### Density of BeTe (zinc blende) as a function of biaxial strain in the (110) plane

Aim: find the biaxial strain in the (110) plane at which BeTe (zinc blende) has a density of 5.11 g/cm³, within 0.01 g/cm³. Method: GFN1-xTB, run in tblite. The choice is restricted to 0, +1.2, +2.4 and +3.6 %.

A first run is made at 0 %. It gives 5.30 g/cm³.

The value so far is too high. Since stretching a crystal usually lowers its density, the next setting is +2.4 %, on the side this points to. It gives 5.10 g/cm³.

This lies close enough to the target of 5.11 g/cm³, and the search stops after two runs.